The aim was to find which of 8 crystals of space group P6_3/mmc has a density of states near the Fermi level of 0.35 states/eV per atom, within 0.01 states/eV per atom. Candidates were calculated one after another using revPBE in Quantum ESPRESSO. All structures were first relaxed with PBEsol, a method other than the one used here.

The following table lists the mean atomic mass, which is known for every candidate.

| candidate | mean atomic mass (u) |
|---|---|
| Li2AgP | 38.18 |
| WN | 98.92 |
| GaGeN2 | 42.59 |
| MoN | 54.98 |
| Ag | 107.87 |
| GaCN2 | 27.44 |
| Pd | 106.42 |
| In | 114.82 |

Among crystals of space group P6_3/mmc, a higher mean atomic mass mostly goes with a higher density of states near the Fermi level, according to earlier results. We use this to guide the search.

1. The first candidate was MoN, with a density of states near the Fermi level of 0.38 states/eV per atom.
2. The value was too high. The next candidate, GaGeN2, has a lower mean atomic mass of 42.59 u, and it gave 0.35 states/eV per atom.

It is therefore the crystal that was looked for. The search required two runs.